This example searches among 10 crystals that contain nickel. The goal is a volume per atom of 16.9 Å³, within 0.3 Å³. Each run calculates one candidate with r2SCAN in the unnamed code. The mean atomic mass is known in advance for each crystal. Here are the values.

\begin{tabular}{lrr}
\hline
candidate & structure & mean atomic mass (u) \\
\hline
Ni2PdPtGe4 & Pm & 88.68 \\
NiCuAg4Sn2 & Pmm2 & 98.89 \\
NiI & rock salt & 92.80 \\
Sr2NiWO6 & I4/m & 51.38 \\
Ti4Ni3RuSi4 & Pm & 48.41 \\
SrNiWAs2 & I-4m2 & 96.00 \\
NiPtSiGe & P2\_1 & 88.62 \\
SrNi2Ge2 & I4/mmm & 70.05 \\
Al4CoNi2Rh & Pmmm & 48.39 \\
La2NiSiTe6 & P4/mmm & 113.02 \\
\hline
\end{tabular}

Among crystals that contain nickel, a higher mean atomic mass mostly goes with a larger volume per atom. This is known from earlier results, and it guides our choice.

Start with Ni2PdPtGe4. Its volume per atom is 14.8 Å³. The result lies below the target. So we turn to NiCuAg4Sn2, which has a higher mean atomic mass of 98.89 u. Its value is 17.0 Å³. So this is the crystal we wanted. The search took two runs.